# Finding a crystal with a chosen longitudinal speed of sound among crystals of the CsCl type

Our goal is a crystal with a longitudinal speed of sound of 7.403 km/s, within 0.100 km/s, chosen from 9 crystals of the CsCl type. The calculations use PET-MAD-S 1.6 in UPET, and we run them for one candidate at a time. Earlier calculations give us the volume per atom of every candidate. These values are collected in the following table.

```
candidate,volume per atom (Å³)
TlI,38.57
NbMo,16.85
LaZn,26.23
NbW,17.03
AlPd,14.21
WMo,15.91
TaNb,18.20
AuSn,21.59
AlCo,11.22
```

When we choose among the candidates, a pattern from earlier results helps. In crystals of the CsCl type, those with a larger volume per atom mostly have a lower longitudinal speed of sound. The first candidate is TaNb. Its longitudinal speed of sound comes out as 3.529 km/s. Too low, so next comes AlCo with a smaller volume per atom of 11.22 Å³, giving 7.444 km/s. This matches the target of 7.403 km/s, so this crystal is the one we were looking for. The search took two runs.